The task here is to pick out, from 9 films with (001) faces that contain bromine, one with an ionisation energy of 4.97 eV to within 0.06 eV. The ionisation energy is calculated one crystal after another, using PBE in GPAW. For each candidate, the band gap from earlier calculations is as follows.

```
candidate,crystal structure,film,band gap (eV)
AgBr(001),rock salt,11.7 Å,0.9
MoSBr(001),F-43m,10.1 Å,0.7
TlBr(001),rock salt,6.8 Å,3.0
CsAlBr4(001),Pnma,10.3 Å,4.3
WSBr(001),F-43m,15.1 Å,0.6
CaBr2(001),–,"11 Å, Ca at the surface",4.2
Sr2Ca3Br10(001),–,"11 Å, Sr at the surface",4.1
Ca3Sn2Br10(001),–,"11 Å, Sn at the surface",2.9
Ca3Pb2Br10(001),–,"11 Å, Pb at the surface",3.0
```

Guide for the choice: in earlier results for films with (001) faces that contain bromine, those with a larger band gap mostly also have a higher ionisation energy.

1. I started with AgBr(001), which gives an ionisation energy of 5.54 eV.
2. That's too high, so next is a crystal with a smaller band gap: WSBr(001), at 0.6 eV. It gives 4.58 eV.
3. A linear estimate from the two most recent results suggests a band gap of approximately 0.7 eV. The nearest remaining candidate is MoSBr(001), with 0.7 eV, which yields 4.97 eV.

That matches the target of 4.97 eV, and the search is done after three runs.